The question is which share of Se replaced by Te brings the band gap of LiAlSe2 (I-42d) to 3.505 eV within 0.040 eV. It is answered by runs with SCAN in GPAW. Runs are possible only at 0, 25, 75 and 100 %.

A first calculation at 100 % yields 2.705 eV.

At the extreme setting of the first run, the value is too low. This leaves settings on one side only. The search moves to 75 %. It gives 2.756 eV.

The last step went the right way, but not far enough. The next run goes further, to 25 %. It gives 3.113 eV.

That moved toward the target but stopped short. A run further on, at 0 %, gives 3.516 eV.

This is within the tolerance of the target. The search ends with four runs in total.